Finding a crystal with a given band gap among crystals of space group R3

Calculations with PBEsol in CP2K are used to search 17 crystals of space group R3. The target is a band gap of 1.971 eV, with a tolerance of 0.200 eV. One candidate is calculated at a time. Each candidate's formation energy is available from earlier calculations. These values appear in the table that follows.

| candidate | formation energy (eV/atom) |
|---|---|
| Lu3GaO6 | -3.125 |
| Nb2SnO6 | -2.390 |
| Al4CuPt3 | -0.854 |
| Al4Pt3Rh | -0.991 |
| Mg2TiSiO6 | -2.877 |
| Sc3GaO6 | -3.171 |
| La2MgHfO6 | -3.384 |
| MgZnGe2O6 | -1.860 |
| La2ScBiO6 | -2.837 |
| Co3RuSi3Ge | -0.480 |
| ScAlO3 | -3.307 |
| Mg2GeSnSe6 | -0.517 |
| ScAlGa2O6 | -2.584 |
| ScIn3O6 | -2.075 |
| InNi2SbO6 | -1.063 |
| YSc3O6 | -3.574 |
| Mg2TiGeO6 | -2.559 |

Among crystals of space group R3, a higher formation energy mostly goes with a smaller band gap. We use this to guide the search. A first calculation, for Al4Pt3Rh, gives a band gap of 0.000 eV. The value is too low. A lower formation energy is called for, so ScIn3O6 comes next (-2.075 eV/atom). The result is 1.956 eV. The result matches the target of 1.971 eV. This crystal is the one sought.